**Choosing the share of Cd replaced by Mg that gives CdTe (wurtzite) a target lattice parameter c**

We search for the share of Cd replaced by Mg that gives CdTe (wurtzite) a lattice parameter c of 7.61 Å within 0.01 Å. The lattice parameter c is calculated with PBE in GPAW. Only the settings 0, 25, 50, 75 and 100 % are available for calculation.

At 0 %, the first run yields 7.64 Å. At the starting setting, which lies at one end of the range, the value came out too high. All remaining candidates lie on one side of this setting. Of these, 50 % was run next. Its result is 7.58 Å.

The last two runs, joined by a straight line, point to about 25 %. The closest available setting, 25 %, gives 7.61 Å. This result matches the target of 7.61 Å within the tolerance. The search ends here, after three runs.